Using PBEsol in VASP, I searched for the pressure that gives ZnO (wurtzite) a lattice parameter a of 3.1835 Å, within 0.0030 Å. I could only run the calculations at 0, 2, 4 and 8 GPa.

Starting at 0 GPa, I get 3.2374 Å. The last result was too high. Since pressure usually shortens the lattice parameters, the target lies toward 4 GPa, and that run gave 3.2100 Å.

A linear estimate from the last two runs puts the target near 7.9 GPa, so I run at 8 GPa, the closest available setting. It gives 3.1851 Å. It meets the target of 3.1835 Å within the tolerance, so I made no further runs.